Finding a wanted band gap among films that contain gallium

We search 9 films that contain gallium for one with a band gap of 2.199 eV to within 0.070 eV, running PBE calculations in GPAW one candidate at a time.

Earlier work has given us the mean nearest-neighbour distance for all candidates, shown in the following table.

| candidate | crystal structure | film | mean nearest-neighbour distance (Å) |
|---|---|---|---|
| Ga2Ni3Sn2(001) | C2/m | 14.7 Å | 2.464 |
| GaSe(11-20) | NiAs type | 5.7 Å | 2.712 |
| Ga2S3(010) | Cc | 13.1 Å | 2.269 |
| AlGa2Sb3(100) | I-4m2 | 8.8 Å | 2.678 |
| Ga5Mo2(100) | P4/mbm | 4.6 Å | 2.551 |
| Ga3Sb2As(010) | Imm2 | 12.9 Å | 2.561 |
| Al2GaIn2As5(010) | Cm | 8.4 Å | 2.507 |
| CaGa2(11-20) | P6/mmm | 8.6 Å | 2.796 |
| Ga2SeS2(100) | Imm2 | 7.5 Å | 2.284 |

We let earlier results for films that contain gallium guide the choice. In those, the ones with a larger mean nearest-neighbour distance mostly have a smaller band gap.

The search begins with CaGa2(11-20), which gives 0.000 eV. That is too low, so the next candidate should have a smaller mean nearest-neighbour distance: Ga2SeS2(100), with 2.284 Å. It gives 2.223 eV. This crystal is the one we were looking for, and the search stops here.